**Reaching a target band gap in ZrHfS4 (P-3m1) by adjusting the share of Zr replaced by Ti**

Which share of Zr replaced by Ti gives ZrHfS4 (P-3m1) a band gap of 0.551 eV, within 0.030 eV? Calculations with r2SCAN+D3(BJ), carried out in the unnamed code, settle this. No settings other than 0, 25, 50, 75 and 100 % can be run.

The initial run is made at 25 % and gives 0.855 eV.

The value so far exceeds the target. To find the direction, a second run is made at 50 %, which gives 0.720 eV.

Fitting a straight line through the last two runs suggests about 81 %. At 75 %, the nearest available setting, the value is 0.612 eV.

A straight line through the last two runs reaches the target at about 89 %. The nearest available setting is 100 %, which gives 0.549 eV.

With this value the target is reached within the tolerance. The search is complete.